The aim is to find the pressure at which the minimum direct gap of W3MoO12 (P4mm) reaches 1.375 eV, within 0.004 eV. Calculations with HSE06 in VASP 6.6.1 are used to answer this. Before these calculations, the structures had been relaxed with PBEsol. Calculations are available only at the settings 0, 4, 8, 12 and 16 GPa.

Starting at 0 GPa, the calculation produces 1.311 eV. The result of the first run, made at an end of the range, is too low. Only settings on one side are left, and 8 GPa comes next, giving 1.355 eV.

From the last two runs, a linear estimate puts the target at roughly 11.6 GPa. At 12 GPa, the nearest setting available, the result is 1.375 eV. The result falls within the tolerance, which ends the search after three runs.